The question for ScInN2 (R-3m) is which strain along [0001] under uniaxial stress gives a band gap of 1.874 eV within 0.010 eV. Runs with PBE in SIESTA settle it. Calculations can be done at -0.75, 0, +0.75 and +1.5 % only, which sets the resolution of the answer.

The search begins at 0 %, which gives 1.817 eV. The result falls short of the target. To find the direction, we run at +0.75 % and obtain 1.742 eV. From the last two runs, a linear estimate gives -0.57 %. At -0.75 %, the closest available setting, the result is 1.881 eV. That meets the target of 1.874 eV within the tolerance. The search ends after three runs.